Biaxial strain in the (0001) plane required for a given volume per atom of Si3GeO8 (P3)

This search looks for the biaxial strain in the (0001) plane that gives Si3GeO8 (P3) a volume per atom of 16.04 Å³, allowing 0.02 Å³. All runs are done in UPET with PET-OMAD-S. Only the settings -1.5, -1, -0.5 and 0 % are accessible to the calculations.

A first calculation at 0 % gives 16.31 Å³.

−1 % is chosen next because the value so far is too high and stretching a crystal usually gives it more volume. It gives 16.03 Å³.

The value is within the tolerance. The search ends.

Interpolated between the calculated points, exactly 16.04 Å³ lies at about −0.964 %.